Minimum direct gap target across crystals of space group P2

Which of 13 crystals of space group P2 has a minimum direct gap of 0.4 eV, within 0.1 eV? Candidates are calculated one by one with PBE in GPAW 26.7.0. For each candidate, formation energy is already known from earlier calculations:

```
candidate,formation energy (eV/atom)
MgCdW2O8,-2.132
SiGe2Sn3O12,-1.631
LuScTa2O8,-3.178
ZrHf2TiO8,-3.336
HfSiSnO6,-2.385
MgHfTa2O8,-3.000
CdHgTeS,-0.276
TiSiS4,-0.691
Y2TaNbO8,-3.226
LuYTa2O8,-3.221
Hf2SiSnO8,-2.690
ZrHfGe2O8,-2.434
ZrHfTi2O8,-3.224
```

Earlier results on crystals of space group P2 show a trend: where formation energy is higher, minimum direct gap is mostly smaller. Candidates are chosen with this in mind.

1. ZrHf2TiO8 is run first and gives 3.0 eV.
2. The result is above target, so TiSiS4, with a higher formation energy of -0.691 eV/atom, is next. It gives 1.0 eV.
3. Result too high. Next candidate CdHgTeS, formation energy -0.276 eV/atom, higher than before. Result 0.4 eV.

Match found after three runs: this is the crystal that was sought.